The pressure is adjusted until the lattice parameter c of Cu3SbS4 (I-42m) lies within 0.0200 Å of 10.5699 Å. Each run uses PET-MAD-S 1.6 as implemented in UPET. The calculations are available only at the following settings: 0, 4, 8 and 12 GPa.

The first run, at 8 GPa, gives 10.4375 Å.

The last result was too low. The correction follows from the fact that pressure usually shortens the lattice parameters. The next run was made at 0 GPa. This gave 10.7316 Å.

Following a straight line through the two latest results, the target should lie near 4.4 GPa. The run is made at 4 GPa and yields 10.5687 Å.

The target of 10.5699 Å is met at 4 GPa, where the result is 10.5687 Å.